Our goal here: a density of 7.390 g/cm³ for Zr2HfNbO8 (P-4m2), within 0.004 g/cm³, by choosing the right strain along [100] under uniaxial stress. All runs are done with PBEsol in VASP 6.6.1. The available settings are 0, +1, +2 and +3 %. Nothing in between can be computed.

The first setting is 0 %, which gives 7.446 g/cm³. It helps to remember that stretching a crystal usually lowers its density. Our value is too high, so +2 % is the next setting on the right side, and it gives 7.392 g/cm³. This value is close enough to the target, and we stop after two runs.